MoSiGe (I4mm): finding the biaxial strain in the (001) plane that gives the wanted in-plane stress

Here we look for a biaxial strain in the (001) plane that brings the in-plane stress of MoSiGe (I4mm) to 6.10 GPa. The tolerance is 1.00 GPa. The runs use PET-OMAD-S in UPET. Pick from -3, -1.5, +1.5 and +3 %. Those are the only settings we can run.

The first try is at +3 %, and it gives 10.81 GPa. With the value too high, we look to what we know: more stretching needs more tensile stress. This points to -1.5 %, which gives -6.50 GPa. The linear estimate from the last two runs is about +1.8 %. The nearest setting is +1.5 %. There we get 5.71 GPa. That is within the tolerance, so the search stops here.

The table below lists all of these runs, in the order they were made.

| strain (%) | in-plane stress (GPa) |
|---|---|
| 3 | 10.81 |
| -1.5 | -6.50 |
| 1.5 | 5.71 |